Of 15 crystals of space group Pm-3m, the one whose effective electron mass equals 0.128 mₑ to within 0.010 mₑ is to be identified. Calculations are done singly, with PBE using CP2K 2026.2.

The table below lists the band gap of the candidates, taken from previous calculations.

```
candidate  band gap (eV)
Li4BrCl3            5.74
Li4Br3Cl            5.13
Sr4TeSe3            2.40
Sr4SeS3             2.39
Cs12BiSb3           0.48
Na8S3O              1.91
Li8Te3O             1.35
Na3LiH4             3.60
Ca4SeS3             2.50
Sr4Se3S             2.24
Ba3CaBr8            3.82
Na8SO3              1.73
Ca4Se3S             2.34
Ce3ZrO8             1.89
Na3BrO              1.83
```

Earlier results for crystals of space group Pm-3m show that those with a larger band gap mostly have a larger effective electron mass. This trend guides the choice of candidates here.

Starting with Ca4Se3S, the result was 0.386 mₑ.

Too high. Following the rule of thumb, Sr4Se3S was chosen next for its smaller band gap of 2.24 eV, and it gave 0.379 mₑ.

As the value is too high, the search moved to a smaller band gap, choosing Na8S3O (1.91 eV). The calculation gave 0.289 mₑ.

Drawing a straight line through the previous two results pointed to a band gap of about 1.32 eV. Among those left, Li8Te3O (1.35 eV) was closest. Its result was 0.336 mₑ.

Against expectation, Li8Te3O gave a result further from the target. The band gap does not account for everything, and the search goes on. As the value is too high, the search moved to a smaller band gap, choosing Cs12BiSb3 (0.48 eV). The calculation gave 0.133 mₑ.

The result matches the target of 0.128 mₑ, so this is the crystal that was looked for. The search took five runs.